Here we have 8 titanium vacancies, and we want the one whose defect formation energy is 6.32 eV, within 0.40 eV. We'll compute defect formation energy candidate by candidate with SevenNet-l3i5+D3(BJ) in SevenNet. For each candidate, the outward shift of the neighbours is already known from earlier calculations, as shown in the table.

| candidate | crystal structure | defect | mean outward shift of neighbours (Å) |
|---|---|---|---|
| Hf4TiSe10 | P-3m1 | Ti vacancy, cell of 59 atoms | 0.02 |
| TiO2 | P4_2/mnm | Ti vacancy, cell of 23 atoms | 0.10 |
| MgTiO3 | R-3 | Ti vacancy, cell of 39 atoms | 0.22 |
| BaSrTi2O6 | Imm2 | Ti vacancy, cell of 29 atoms | 0.14 |
| TiSn2Se5S | P3m1 | Ti vacancy, cell of 35 atoms | -0.06 |
| SrTiO3 | cubic perovskite | Ti vacancy, cell of 39 atoms | 0.07 |
| Ti2Si3C5 | R3m | Ti vacancy (site 1 of 2), cell of 39 atoms | 0.05 |
| Ba4Ti2PtO10 | Cmce | Ti vacancy, cell of 33 atoms | 0.16 |

For titanium vacancies, a larger outward shift of the neighbours has mostly gone with a higher defect formation energy in earlier results, so that's a useful guide here.

The first candidate is the Ti vacancy in BaSrTi2O6, which gives 14.29 eV.

The value being too high, the search turns to the Ti vacancy in Hf4TiSe10, which has a smaller outward shift of the neighbours (0.02 Å). Its calculated value is 4.61 eV.

The linear estimate from the last two results says outward shift of the neighbours should be about 0.04 Å. We take the Ti vacancy in Ti2Si3C5, with 0.05 Å, the closest left, and get 6.12 eV.

That's within the tolerance of the target, so we have found our crystal.